### Setting the lattice parameter a of Hf4Zn3SnO12 (Im-3) by adjusting the share of Zn replaced by Ca

The question here is at which share of Zn replaced by Ca the lattice parameter a of Hf4Zn3SnO12 (Im-3) reaches 7.798 Å, to within 0.010 Å. We answer it with PBEsol calculations in Quantum ESPRESSO 7.5. Only the settings 0, 33.3, 66.7 and 100 % are available for runs.

Starting at 100 %, the result is 8.033 Å. The first run used the setting at one end of the range, and its value came out too high. That leaves only the settings on one side, so 66.7 % is tried next. It gives 7.941 Å.

Drawing a straight line through the last two results puts the target at roughly 15 %. We therefore run at 0 %, the closest setting available, and get 7.796 Å. The result lies within the tolerance, which ends the search after three runs.